Films that contain arsenic screened for a given electron affinity

Calculations with PW91 in SIESTA 5.4.2 were run one candidate at a time to find which of 11 films that contain arsenic had an electron affinity of 3.92 eV, within 0.04 eV. The geometries came from an earlier relaxation with PBEsol. For each candidate, the band gap was available from previous calculations. These values are listed here.

\begin{tabular}{lrrr}
\hline
candidate & crystal structure & film & band gap (eV) \\
\hline
CdGeAs2(110) & I-42d & 12.6 Å & 0.652 \\
ZnSnSbAs(11-20) & R3m & 10.6 Å & 0.422 \\
Al2GaAs3(100) & Imm2 & 6.0 Å & 0.285 \\
Ga3SbAs2(100) & C2 & 6.2 Å & 0.266 \\
GaAs(110) & zinc blende & 14.1 Å & 0.869 \\
GaIn2SbAs2(11-20) & P3m1 & 6.5 Å & 0.343 \\
LiAsSe2(010) & Cc & 8.1 Å & 0.750 \\
Ga2In2As3P(010) & Cm & 6.2 Å & 0.385 \\
Si4AsN3O2(110) & – & 9 Å, As at the surface & 0.872 \\
Al2GaIn2As5(010) & Cm & 4.1 Å & 1.772 \\
K4ZnAsP(11-20) & R3m & 14.1 Å & 0.545 \\
\hline
\end{tabular}

We used a trend seen in earlier results for films that contain arsenic: a larger band gap mostly went with a smaller electron affinity.

The first candidate was K4ZnAsP(11-20), whose electron affinity came out at 1.83 eV.

Since the value was too low, the next candidate had a smaller band gap. This was Ga3SbAs2(100), with a band gap of 0.266 eV, and it gave 4.60 eV.

The last two results, joined by a straight line, suggested a band gap of about 0.334 eV. The next run was therefore for GaIn2SbAs2(11-20), at 0.343 eV, and gave 4.43 eV.

With the result too high, we chose ZnSnSbAs(11-20), whose band gap of 0.422 eV was larger. Its calculation gave 4.37 eV.

The search ended without a match. From the results so far and the rule that guided the search, the wanted crystal was expected to have a band gap between 0.422 eV and 0.545 eV, but none of the untried candidates fell in that range. The closest result was that of ZnSnSbAs(11-20), at 4.37 eV.